Target: maximum zone-centre vibration frequency of AlP (zinc blende) equal to 423.95 cm⁻¹, within 0.90 cm⁻¹. The share of Al replaced by Ga needed is found from PBE calculations in GPAW 26.7.0. Calculations can be carried out at 0, 25, 50, 75 and 100 % and at no other settings.

A first run at 100 % gives 352.81 cm⁻¹.

Since the first run, at the outermost setting, came out too low, the search is confined to the settings on one side of it. The next run, at 75 %, gave 416.32 cm⁻¹.

The value moved toward the target without reaching it. At 50 %, further along, 423.81 cm⁻¹ is obtained.

This meets the target of 423.95 cm⁻¹ within the tolerance. No further runs were made.

The runs described above are tabulated below in order of execution.

```
share replaced (%)  max. vibration at Γ (cm⁻¹)
100                                     352.81
75                                      416.32
50                                      423.81
```